We search 13 films that contain aluminium for one with an ionisation energy of 6.33 eV, within 0.06 eV, and calculate the ionisation energy with WC in SIESTA for one candidate at a time. These calculations start from structures that we relax beforehand with PBE. Earlier calculations give the band gap for each candidate, as the table lists.

| candidate | crystal structure | film | band gap (eV) |
|---|---|---|---|
| AlBSbAs(11-20) | R3m | 3.9 Å | 1.167 |
| ZnAlInO4(11-20) | R3m | 8.2 Å | 1.651 |
| AlGaInP3(010) | Cm | 8.0 Å | 1.372 |
| AlInBAs3(11-20) | P3m1 | 7.9 Å | 0.862 |
| BaAl2Si2(010) | Pnma | 8.5 Å | 0.423 |
| YSc3Al2In3N9(010) | – | 7 Å, Al at the surface | 0.753 |
| Ga3AlN4(010) | Cm | 6.4 Å | 2.010 |
| AlCuH4(100) | Cmmm | 5.9 Å | 0.643 |
| Al2Ga2AsP3(010) | Cm | 5.9 Å | 1.062 |
| YAlO3(11-20) | R-3c | 8.0 Å | 3.903 |
| AlInCu2O4(010) | C2/m | 7.7 Å | 0.291 |
| LaAlO3(100) | I4/mcm | 10.8 Å | 3.684 |
| AlGa2P3(11-20) | P3m1 | 5.8 Å | 0.466 |

The search relies on earlier results for films that contain aluminium, in which a larger band gap mostly comes with a higher ionisation energy. The search begins with YSc3Al2In3N9(010). Its ionisation energy is 4.65 eV. Too low. We therefore turn to LaAlO3(100), whose band gap is larger at 3.684 eV, and obtain 6.12 eV. To bring the value up, we take YAlO3(11-20), a crystal with a larger band gap of 3.903 eV. The result is 6.34 eV. With this result the crystal matches 6.33 eV, and the search stops after three runs.